The lattice parameter c of BaClF (P4/nmm) should reach 7.2923 Å, within 0.0200 Å. The pressure needed for this is found from PBE calculations in CP2K 2026.2. Calculations are available only at the following settings: 0, 1.5, 3 and 4.5 GPa.

The search begins at 1.5 GPa, with a result of 7.2565 Å.

The result is too low, and because pressure usually shortens the lattice parameters, the next setting is 0 GPa. It yields 7.3363 Å.

The search ends without a setting that meets the target. The settings 0 GPa and 1.5 GPa are adjacent, and their results enclose 7.2923 Å, yet both lie outside the tolerance. Of the two, 1.5 GPa comes closest with 7.2565 Å. Interpolating linearly gives about 0.8 GPa.